## Screening films that contain gold by work function

Among 15 films that contain gold, I want one whose work function is 4.26 eV, within 0.07 eV. I run PBE in VASP, one candidate after another. Each candidate's mean nearest-neighbour distance, taken from earlier calculations, is shown below.

| candidate | crystal structure | film | mean nearest-neighbour distance (Å) |
|---|---|---|---|
| CoAuSi2(100) | Pmn2_1 | 10.5 Å | 2.303 |
| NiAuSb2(11-20) | P-3m1 | 4.2 Å | 2.543 |
| NiAuSn2(11-20) | P-3m1 | 12.5 Å | 2.627 |
| CrAuS2(11-20) | R-3m | 3.6 Å | 2.290 |
| Ni3Au3Pd2(111) | – | 8 Å, Au at the surface | 2.518 |
| ScAu3(0001) | P6_3/mmc | 12.0 Å | 2.885 |
| CoAuSi4(11-20) | R-3m | 5.9 Å | 2.312 |
| Y2AlAu2Sn(10-10) | – | 8 Å, Al at the surface | 2.756 |
| GaAu(010) | Pnma | 5.6 Å | 2.604 |
| AuSn2(100) | Pbca | 3.5 Å | 2.734 |
| CuAuSn8(010) | C222 | 11.8 Å | 2.783 |
| AgAuPt2(0001) | – | 7 Å, Pt at the surface | 2.864 |
| Na2Au(101) | I4/mcm | 11.2 Å | 2.955 |
| In2AuSn2(001) | C2/m | 12.7 Å | 2.975 |
| Zr10Zn3Au2(100) | – | 8 Å, Au at the surface | 2.891 |

For films that contain gold, I know from earlier results that the work function is mostly smaller when the mean nearest-neighbour distance is larger. I pick candidates accordingly.

The first calculation, for In2AuSn2(001), gives 4.02 eV. Too low a result was obtained, and the next candidate, Zr10Zn3Au2(100), was picked for its smaller mean nearest-neighbour distance of 2.891 Å. Its result is 3.63 eV. The result for Zr10Zn3Au2(100) moved away from the target, against the rule of thumb. So the mean nearest-neighbour distance is not all that counts. I continue. To bring the value up, the next candidate is AuSn2(100), whose mean nearest-neighbour distance is smaller at 2.734 Å. The result is 4.37 eV. A linear estimate gives a mean nearest-neighbour distance of about 2.757 Å. Among the remaining candidates, Y2AlAu2Sn(10-10) is closest with 2.756 Å. It gives 4.32 eV. This is the crystal I was looking for.